This section determines which biaxial strain in its plane brings the band gap of Tl4O3 (single layer) to 0.934 eV within 0.010 eV, using vdW-DF-cx in SIESTA. The structures were taken from an earlier relaxation with PBEsol. Calculations are available only at -2, -1, 0, +1 and +2 %.

The first run, at 0 %, gives 1.029 eV.
This is too high, and a single run does not show which direction lowers it, so a second run is made at -1 %. It gives 0.981 eV.
A linear estimate from the last two runs places the target near -2.0 %. The closest setting that can be used is -2 %, and it yields 0.940 eV.
At -2 %, the value is 0.940 eV, within the tolerance of the target. This completes the search after three runs.